Among 14 crystals of space group R3m, we search for one with a formation energy of -0.1325 eV/atom, within 0.0200 eV/atom. Candidates are calculated one at a time with PBE+D3(BJ) in Quantum ESPRESSO 7.5.

The mean atomic mass of each candidate is already known:

| candidate | mean atomic mass (u) |
|---|---|
| InBi2SbS6 | 85 |
| ZnSiN2 | 30 |
| Be2PI | 44 |
| BiAsTeSe2 | 114 |
| InSb3S6 | 67 |
| Al2O3 | 20 |
| InCuNF | 53 |
| InBiTeSe2 | 122 |
| Bi2Sb2Te2Se3S | 119 |
| Hg2AsBr | 139 |
| HgPbTe2 | 166 |
| InAgNF | 64 |
| Sb4Te3S3 | 97 |
| InAuNF | 86 |

In crystals of space group R3m, earlier results link a higher mean atomic mass mostly to a higher formation energy. This trend guides which candidate comes next.

The search begins with BiAsTeSe2, at -0.1595 eV/atom.

To raise the result, Bi2Sb2Te2Se3S is chosen for its higher mean atomic mass of 119 u. It gives -0.2531 eV/atom.

The result for Bi2Sb2Te2Se3S runs against the rule of thumb and away from the target, showing that more than the mean atomic mass counts. The search goes on. Since the value falls short of the target, InBiTeSe2 follows, with a higher mean atomic mass (122 u) and a result of -0.3457 eV/atom.

The rule of thumb fails for InBiTeSe2, whose result moved away from the target. So the mean atomic mass alone does not determine the outcome. The search continues. To raise the result, Hg2AsBr is chosen for its higher mean atomic mass of 139 u. It gives -0.1330 eV/atom.

This crystal satisfies the target within tolerance and is the one sought.